Which of 10 films with (001) faces has an electron affinity of 4.5 eV, to within 0.1 eV? We calculate the electron affinity with PBE in the unnamed code, one candidate at a time.

The following table collects the band gap of the candidates, as found in earlier calculations.

| candidate | crystal structure | film | band gap (eV) |
|---|---|---|---|
| KSbSe2(001) | P2/c | 12.5 Å | 1.16 |
| SnF2(001) | P4_12_12 | 19.3 Å | 3.36 |
| MgTe(001) | rock salt | 9.0 Å | 0.52 |
| ZnSnO3(001) | C2/m | 15.3 Å | 1.66 |
| MnMoO4(001) | P2/c | 7.5 Å | 0.45 |
| Si2GeO6(001) | – | 8 Å, Ge at the surface | 1.10 |
| Ca3Pb2Br10(001) | – | 11 Å, Pb at the surface | 3.07 |
| Zr3HfO8(001) | Immm | 10.4 Å | 2.64 |
| Mg3Zn2O5(001) | Immm | 15.1 Å | 1.24 |
| FeSiO3(001) | C2/c | 5.0 Å | 0.48 |

The choice is guided by what earlier results show for films with (001) faces, namely that a larger band gap mostly comes with a smaller electron affinity.

Our first choice is Zr3HfO8(001). Its electron affinity is 4.2 eV.

Since this falls short, we choose a candidate with a smaller band gap, namely Mg3Zn2O5(001) (1.24 eV). Its result is 4.5 eV.

That matches 4.5 eV within the tolerance, so this crystal is the one sought, found after two runs.